# Finding the share of Co replaced by Rh that gives Al2CoRu (P4/mmm) a chosen lattice parameter b

The question here is at which share of Co replaced by Rh the lattice parameter b of Al2CoRu (P4/mmm) reaches 4.186 Å, within 0.004 Å. We answer it with r2SCAN calculations in the unnamed plane-wave code. The available settings are limited to 0, 33.3, 66.7 and 100 %.

Our first try is at 0 %, which gives 4.125 Å.

The first run already used a setting at one end of the range, and its result came out too low. That leaves only the settings on one side, so the next run uses 66.7 %, which gives 4.187 Å.

This lies within the tolerance around the target of 4.186 Å, and the search stops after two runs.